Sought among 15 crystals of four elements: a formation energy of -2.162 eV/atom, within 0.100 eV/atom. Candidates are calculated one at a time with PBEsol in VASP. Known mean nearest-neighbour distances of the candidates, taken from earlier calculations, are listed below.

```
candidate    structure  mean nearest-neighbour distance (Å)
BeSn2Pb2Te5       P4mm                               2.9434
LaIn2BiO6        P-3m1                               2.1702
LaYTe2O2          Aea2                               2.4922
TaNb2VN4          P3m1                               2.1658
RbKAl2F8          Cmmm                               1.9786
Mg5Zn5AgAu          Pm                               2.7649
NbVSe2O2          Cmmm                               2.1569
MgTi2CdO6           R3                               1.9136
In4Te2SeS        I-4m2                               2.8428
Zn6TeSe3S2        P3m1                               2.3974
Zn4Cd4Te5S3       P3m1                               2.5514
Al5GaP4N2           Cm                               2.0953
HfInFeCo         F-43m                               2.6565
TiCu4GeSe6          Cm                               2.3761
Sc9Al2InN12       C2/m                               2.1722
```

For crystals of four elements, earlier results link a larger mean nearest-neighbour distance mostly to a higher formation energy. The choice of candidates follows this. First candidate: LaYTe2O2, -2.378 eV/atom. Below the target, so a larger mean nearest-neighbour distance is tried next. HfInFeCo, at 2.6565 Å, gives -0.240 eV/atom. A straight line through the last two results puts the target at a mean nearest-neighbour distance of about 2.5088 Å. Nearest among those left is Zn4Cd4Te5S3 (2.5514 Å), giving -0.427 eV/atom. The results and the search rule point to a mean nearest-neighbour distance between 2.4922 Å and 2.5514 Å. No untried candidate falls inside that range, so the search stops here. The closest was LaYTe2O2, at -2.378 eV/atom.